My goal was an effective hole mass of 1.16 mₑ for AlB5N6 (P-62m), within 0.01 mₑ, by adjusting the strain along [1-100] under uniaxial stress. I did the calculations in GPAW 26.7.0 at the PBE+D3(BJ) level. Runs are possible only at -4.5, -3, -1.5 and 0 %.

My first run, at 0 %, gave 0.93 mₑ. The value from my first run was too low, and that run had used the last setting available in that direction. That left one side only, so I tried -3 % and got 1.07 mₑ.

Following a straight line through the last two results, I expected the target near -4.9 %. So I tried -4.5 %, the nearest setting, and got 1.16 mₑ. That falls within the tolerance, so I did not need further runs. It took three runs in all.